Search over strain along [100] under uniaxial stress for the maximum zone-centre phonon frequency without LO shift of Ba2NbGaO6 (P4/mmm)

Ba2NbGaO6 (P4/mmm): the strain along [100] under uniaxial stress that gives a maximum zone-centre phonon frequency without LO shift of 681 cm⁻¹ within 1 cm⁻¹ is sought. Each run uses r2SCAN in the unnamed plane-wave code. Only -2.4, -1.6, -0.8 and 0 % are open for calculation.

The first calculation, at 0 %, returns 689 cm⁻¹. Run one sat at the edge of the available settings and came out too high. With one side left to search, -0.8 % is next. Result: 685 cm⁻¹. The last two runs put the target at about -1.60 % on a straight line. The closest setting, -1.6 %, gives 681 cm⁻¹. That meets the target of 681 cm⁻¹ within tolerance. Search closed after three runs.